For MoSe2 (P6_3/mmc), runs with rev-vdW-DF2 in VASP were used to locate the pressure that gives a lattice parameter a of 3.2805 Å ± 0.0020 Å. The search is restricted to the computed settings, namely 0, 1, 2 and 3 GPa.

The run at 0 GPa, the first of the series, gives 3.3026 Å. As pressure usually shortens the lattice parameters, and the value obtained so far was too high, the search continued with 1 GPa. The result was 3.2912 Å. From the last two points, a linear estimate puts the target at roughly 1.9 GPa. The nearest setting is 2 GPa, where the result is 3.2803 Å. The search therefore ends, having required three runs in total.